## Searching crystals that contain aluminium for a chosen minimum direct gap

Which of 14 crystals that contain aluminium has a minimum direct gap of 2.52 eV, within 0.10 eV? We answer this by calculating the minimum direct gap with PBEsol in ABINIT 10.8.3, one candidate after the other.

The following table gives the formation energy for each candidate, as obtained in earlier calculations.

```
candidate	structure	formation energy (eV/atom)
AlGa2As3	P6_3mc	-0.3472
Al2Ga2AsP3	Amm2	-0.4557
Al5GaN6	P4/mmm	-1.2055
Al2Ga3InP6	P-4m2	-0.4136
Al2GaP2N	Cm	-0.6162
AlGa5As4P2	Pmm2	-0.3558
Sr2AlSbO6	Fm-3m	-2.5971
TaAlO4	C2/m	-3.0250
Al3As2P	I-4m2	-0.4778
Al5Ga3N8	P1	-1.1802
AlGaO3	R-3c	-2.4277
Al3InO6	R-3	-2.6665
ScAlN2	R-3m	-1.6888
YAl4BN6	P3m1	-1.1630
```

To choose the next candidate, the workflow relies on earlier results for crystals that contain aluminium: in these, a higher formation energy mostly comes with a smaller minimum direct gap.

Our first calculation, for YAl4BN6, gives a minimum direct gap of 2.05 eV. The target lies above this result, so the search continues with ScAlN2, which has a lower formation energy of -1.6888 eV/atom. It yields 2.52 eV. That settles it after two runs: this crystal is the one we were looking for.